The question for this entry: at which pressure does the volume per atom of TiMoCN (R3m) reach 9.724 Å³, within 0.010 Å³? We answer it with PBEsol calculations in VASP 6.6.1. Runs are possible only at 0, 3, 6 and 9 GPa.

The first run, at 6 GPa, gives 9.630 Å³. Our last value was too low, and since pressure lowers the volume per atom, we know where to look next. The run at 3 GPa gives 9.717 Å³. That meets the target of 9.724 Å³ within the tolerance, so no further runs are needed.